## Searching among crystals of space group P3m1 for a crystal with a set elastic constant C11

Goal: one of 12 crystals of space group P3m1 with an elastic constant C11 of 64 GPa, within 4 GPa. Candidates are calculated singly with PET-OMat-S+D3(BJ) in UPET 0.3.1. The volume per atom of each candidate is known from earlier calculations and is listed below.

```
candidate	volume per atom (Å³)
Cd3Te2Se	32.63
Mg2TeS	27.15
Ga2InSb3	30.86
Mg3Zn3Te5S	28.67
Al2GaIn3P6	22.79
HfPtS4	20.10
LuCuIN	19.38
ScGaInN3	11.16
CdPbI4	38.36
Hg4Te3Se	33.78
Ga4In2Sb3As3	27.73
Al2GaSb2P	25.83
```

Earlier results for crystals of space group P3m1 show that those with a larger volume per atom mostly have a smaller value of elastic constant C11. I use this to choose the next candidate.

I start with Al2GaSb2P, which gives 107 GPa. That is too high, so I take a crystal with a larger volume per atom next: Mg3Zn3Te5S, whose volume per atom is 28.67 Å³. It gives 70 GPa. The result is above the target. Next is Ga2InSb3, with a larger volume per atom of 30.86 Å³, which gives 81 GPa. The rule of thumb fails for Ga2InSb3: its result is further from the target. So the volume per atom does not settle it, and I keep searching. Since the result exceeds the target, Cd3Te2Se follows, with a larger volume per atom of 32.63 Å³, and yields 64 GPa. That matches the target of 64 GPa within the tolerance, and I stop after four runs.